### Finding the right pressure for the band gap of BaSrSeO (P4/mmm)

For BaSrSeO (P4/mmm), we want a band gap of 1.62 eV (within 0.01 eV) and ask which pressure gives it. Calculations with vdW-DF-C09 in SIESTA were used to find out. Our choice was restricted to the settings we could actually run, which were 0, 2, 4 and 6 GPa.

At 0 GPa, the result is 1.77 eV. The value from the first run, at the extreme setting, was too high. With only one direction left to go, we moved on to 2 GPa. This run gave 1.70 eV. Drawing a straight line through the last two results puts the target near 4.3 GPa, so we ran the closest available setting, 4 GPa, and got 1.62 eV. That is within the tolerance, so the search stops here.